We determine, with PET-OMAD-S in UPET 0.3.1, the pressure at which Sc2GaPt8Sb (R3m) attains a volume per atom of 16.7 Å³ to within 0.1 Å³. The accessible settings are restricted to 0, 3, 6 and 12 GPa.

We begin at 12 GPa and obtain 16.3 Å³. The value is too low. Since pressure lowers the volume per atom, the next setting is 6 GPa, which gives 16.8 Å³. This meets the target of 16.7 Å³ within tolerance, ending the search after two runs.